## Adjusting share of S replaced by Se to reach a chosen band gap in S (P3_121)

Aim: find the share of S replaced by Se at which the band gap of S (P3_121) reaches 1.8 eV, within 0.1 eV. Calculations with rev-vdW-DF2 in VASP 6.6.1 answer this. The choice of setting is limited to 0, 33.3, 66.7 and 100 %.

The first run, at 33.3 %, gives 1.3 eV.

Too low. With one run, the way to go is unclear. The second run, at 0 %, gives 1.8 eV. The target 1.8 eV is met within the tolerance. The search ends here.